Finding the biaxial strain in the (010) plane that gives Ga2AsP (Cm) a chosen minimum direct gap

The question here is at which biaxial strain in the (010) plane the minimum direct gap of Ga2AsP (Cm) reaches 1.58 eV, to within 0.03 eV. We answer it with r2SCAN calculations in the unnamed code. Only the settings 0, +1, +2 and +3 % are available for runs.

At +3 %, the first value obtained is 0.96 eV.

The first run used the setting at one end of the range, and its value came out too low. That leaves only the settings on one side, so +2 % is tried next. It gives 1.18 eV.

On a straight line through the two most recent points, the target would be met at about +0.2 %. The closest available setting, 0 %, gives 1.60 eV.

That is within the tolerance, and the search is complete.